Screening crystals of space group P6_3/mmc for a wanted density

The aim is to find which of 12 crystals of space group P6_3/mmc has a density of 3.17 g/cm³, within 0.20 g/cm³. The density is calculated for one candidate at a time with PBE in VASP 6.6.1.

The mean atomic mass is already known for each candidate and is listed in the table below.

| candidate | mean atomic mass (u) |
|---|---|
| Li3Ta | 50.4 |
| MoS | 64.0 |
| Sc3S | 41.7 |
| Na2Os | 78.7 |
| KBr | 59.5 |
| ZrV3 | 61.0 |
| Ir2As | 153.1 |
| LiH3 | 2.5 |
| TiS2 | 37.3 |
| Si3C | 24.1 |
| As2F | 56.3 |
| Mg3Re | 64.8 |

Earlier results for crystals of space group P6_3/mmc show that those with a higher mean atomic mass mostly have a higher density. This was used to guide the choice of the next candidate.

1. Starting with LiH3, the calculated density is 0.45 g/cm³.
2. Since the value is too low, the next candidate is Si3C, with a higher mean atomic mass of 24.1 u. Its result is 3.17 g/cm³.

The result matches the target of 3.17 g/cm³ within the tolerance, so this crystal is the one sought.